The aim is to find the biaxial strain in the (0001) plane at which the volume per atom of HfNbO4 (R-3m) reaches 10.302 Å³, within 0.010 Å³. This is determined by a series of PBEsol calculations in SIESTA. Within this study, a crystal can be evaluated at -3, -2, -1 and 0 % only.

The initial setting is 0 %. This gives 10.417 Å³. The result up to this point is too high. Given that stretching a crystal usually gives it more volume, the setting -2 % is examined next. It gives 10.277 Å³. With the target bracketed by the runs at -2 % and 0 %, the calculation is repeated at -1 %, which lies in between, and gives 10.343 Å³. The settings -2 % and -1 % are neighbours, and the target of 10.302 Å³ lies between their results, but neither result is within the tolerance. The closer of the two is -2 %, with 10.277 Å³. A linear interpolation between them reaches the target at about -1.6 %.